Our task is to find the share of As replaced by P that brings the band gap of ZnAlAsS (R3m) to 3.21 eV, within 0.03 eV. Each trial is a calculation with mTASK, run in VASP. The atomic positions and cell shapes had already been relaxed with PBEsol. The present calculations start from those structures. Not every setting can be computed. The runs are limited to 0, 33.3, 66.7 and 100 %.

The search begins at 66.7 %, and this run gives 3.47 eV. That is too high. One run does not show which way to go, so a second run follows at 100 %. It gives 3.57 eV.

We moved in the wrong direction. So the next run goes to the other side, to 33.3 %, which gives 3.21 eV. That value is near enough to the target, so we stop after three runs.